To find out which biaxial strain in the (0001) plane brought the mean nearest-neighbour distance of Zr2Hf3N5 (R-3m) to 2.2532 Å (within 0.0008 Å), I did a series of calculations in MACE with MACE-MPA-0. Runs were possible at -2.25, -1.5, -0.75 and 0 % and at no other settings.

The first run, at -2.25 %, gave 2.2432 Å.

Since stretching a crystal usually moves its atoms apart and the current value was too low, the next run went to -0.75 %. That run gave 2.2531 Å.

Since that was close enough to 2.2532 Å, no further runs were needed.